Using GPAW 26.7.0 with HSE06@PBE, a series of runs for Si3N4 (P31c) was made to locate the biaxial strain in the (10-10) plane that gives a band gap of 6.02 eV to within 0.01 eV. Before these calculations, the structures had been relaxed with PBEsol. Runs are restricted to -1.5, -1, -0.5 and 0 %.

At 0 %, the initial value is 6.14 eV. At the outermost setting the value already exceeded the target, which leaves settings on one side only. Of these, -0.5 % is run next, with a result of 6.08 eV. Next, -1 % is chosen as the available setting nearest to -1.00 %, where a straight line through the last two results meets the target. It gives 6.03 eV. With this value inside the tolerance, the search is complete.